The aim is to find, among 17 crystals of space group P-3m1, one with a minimum direct gap of 3.51 eV, to within 0.10 eV. Candidates are calculated one after another with PBE, using GPAW 26.7.0. For each candidate, the formation energy is already available from earlier work. The table lists them.

```json
[
  {"candidate": "LaYAl2O6", "formation energy (eV/atom)": -3.108},
  {"candidate": "K2BaS2", "formation energy (eV/atom)": -1.442},
  {"candidate": "SiCO4", "formation energy (eV/atom)": -1.310},
  {"candidate": "GaIn2N3", "formation energy (eV/atom)": 0.264},
  {"candidate": "KAgBr2", "formation energy (eV/atom)": -1.074},
  {"candidate": "Rb4AuIrC4", "formation energy (eV/atom)": 0.112},
  {"candidate": "NaLiCu2Te2", "formation energy (eV/atom)": -0.510},
  {"candidate": "Ba3CaNb2O9", "formation energy (eV/atom)": -2.955},
  {"candidate": "Zr2As2S", "formation energy (eV/atom)": -0.864},
  {"candidate": "CdPb2Te3", "formation energy (eV/atom)": -0.355},
  {"candidate": "Mg2GeO4", "formation energy (eV/atom)": -2.254},
  {"candidate": "Sc2InN3", "formation energy (eV/atom)": -1.136},
  {"candidate": "LaLuAl2O6", "formation energy (eV/atom)": -3.074},
  {"candidate": "Sr2ZrGeS6", "formation energy (eV/atom)": -1.289},
  {"candidate": "Ba3Zr2HfO9", "formation energy (eV/atom)": -3.295},
  {"candidate": "LaSc2AlO6", "formation energy (eV/atom)": -3.037},
  {"candidate": "Pb3Te2S", "formation energy (eV/atom)": -0.431}
]
```

To choose among the candidates, we use what earlier results show for crystals of space group P-3m1: a higher formation energy mostly comes with a smaller minimum direct gap.

For Rb4AuIrC4, the first candidate, the result is 0.56 eV. Below the target. Next is Ba3CaNb2O9, with a formation energy of -2.955 eV/atom, which is lower. The calculation gives 2.93 eV. The value falls short, so the next choice is Ba3Zr2HfO9, with a lower formation energy of -3.295 eV/atom. It comes out at 3.48 eV. Since this lies within the tolerance, the search ends with this crystal.